The aim is to find which of 11 crystals that contain potassium has a longitudinal speed of sound of 3.09 km/s, to within 0.09 km/s. The longitudinal speed of sound is calculated for one candidate at a time with PBEsol in GPAW.

Known values of mean atomic mass for the candidates are as follows.

| candidate | structure | mean atomic mass (u) |
|---|---|---|
| K6SeS2 | I4/mmm | 42 |
| K7NaS4 | P-43m | 35 |
| KPO3 | R3m | 24 |
| K2Y2S3O | Pm | 46 |
| K2NbSbO6 | Fm-3m | 39 |
| KCl | rock salt | 37 |
| K4HgAs2 | R-3m | 72 |
| KNa2Bi | Heusler | 74 |
| KAg2Sb | Heusler | 94 |
| KNaH2 | P4/mmm | 16 |
| KLi2Sb | Heusler | 44 |

In earlier results for crystals that contain potassium, those with a higher mean atomic mass have mostly had a lower longitudinal speed of sound. This trend, which holds for crystals that contain potassium, is used to guide the choice.

The search starts with K2NbSbO6, which gives 8.07 km/s. Too high, so KAg2Sb is chosen next for its higher mean atomic mass of 94 u. Its result is 3.04 km/s. This crystal is therefore the one that was looked for, and no further candidates need checking.